**Screening crystals that contain tungsten for a target density**

One candidate at a time, r2SCAN runs in GPAW look for a crystal among 14 crystals that contain tungsten with a density of 6.323 g/cm³, within 0.400 g/cm³. Below, the mean atomic mass of each candidate, known in advance.

```json
[
  {"candidate": "TiV2WGe8 (C222)", "mean atomic mass (u)": 76.2},
  {"candidate": "HfVW2Si4 (Pmm2)", "mean atomic mass (u)": 88.7},
  {"candidate": "AlW (Cmmm)", "mean atomic mass (u)": 105.4},
  {"candidate": "WPb3O6 (Fm-3m)", "mean atomic mass (u)": 90.1},
  {"candidate": "TaNbWP3 (Amm2)", "mean atomic mass (u)": 91.8},
  {"candidate": "Ta2VWN4 (P3m1)", "mean atomic mass (u)": 81.6},
  {"candidate": "ReW (CsCl type)", "mean atomic mass (u)": 185.0},
  {"candidate": "CoPtW2 (Pmm2)", "mean atomic mass (u)": 155.4},
  {"candidate": "FeCoW4B4 (C2/m)", "mean atomic mass (u)": 89.3},
  {"candidate": "WO3 (P4/ncc)", "mean atomic mass (u)": 58.0},
  {"candidate": "TaW (Cmmm)", "mean atomic mass (u)": 182.4},
  {"candidate": "BaWO4 (I4_1/a)", "mean atomic mass (u)": 64.2},
  {"candidate": "Nb3Al2W3 (Pmm2)", "mean atomic mass (u)": 110.5},
  {"candidate": "TaNbW5Mo (R3m)", "mean atomic mass (u)": 161.1}
]
```

Earlier results for crystals that contain tungsten show that a higher mean atomic mass mostly goes with a higher density, which guides the choice.

1. First up is TaNbW5Mo, at 16.347 g/cm³.
2. This is too high. The next candidate should have a lower mean atomic mass. BaWO4, at 64.2 u, gives 6.301 g/cm³.

This crystal is the one the search was looking for.